# Screening crystals of space group Fmm2 that contain arsenic by formation energy

A formation energy of −0.085 eV/atom, within 0.020 eV/atom, is sought among 15 crystals of space group Fmm2 that contain arsenic. The formation energy of each candidate is obtained separately from a PBEsol calculation in Quantum ESPRESSO. The mean atomic mass of every candidate is already known and is listed below.

| candidate | mean atomic mass (u) |
|---|---|
| In8AsN7 | 68 |
| AlIn3As2P2 | 73 |
| Na3As2PCl2 | 40 |
| Ga6Cu2As3PTe4 | 82 |
| Al3InSb2As2 | 74 |
| Al2GaInSb2As2 | 79 |
| Al2In2As3P | 67 |
| MgVAs | 50 |
| AlIn3Sb2As2 | 96 |
| Na3As2PI2 | 63 |
| In8Sb7As | 115 |
| Al2Ga2AsP3 | 45 |
| Ga6Cu2AsP3Te4 | 76 |
| Na3As2PBr2 | 51 |
| Ga2In2As3N | 76 |

Earlier results for crystals of space group Fmm2 that contain arsenic show that those with a higher mean atomic mass mostly have a higher formation energy, and this guides the choice of candidates.

The first candidate is Al3InSb2As2, with a calculated formation energy of −0.213 eV/atom.

The value is too low, which points to a higher mean atomic mass. The next choice, Ga6Cu2As3PTe4 at 82 u, yields −0.258 eV/atom.

Contrary to the rule of thumb, Ga6Cu2As3PTe4 took the result further from the target, which shows that the mean atomic mass does not decide the matter alone. The search goes on. To bring the result up, a crystal with a higher mean atomic mass is needed, and AlIn3Sb2As2, with a mean atomic mass of 96 u, gives −0.146 eV/atom.

Since the result lies below the target, the next candidate should have a higher mean atomic mass. The crystal In8Sb7As, with 115 u, gives −0.087 eV/atom.

This meets the target of −0.085 eV/atom within the tolerance, so this crystal is the match, after four runs.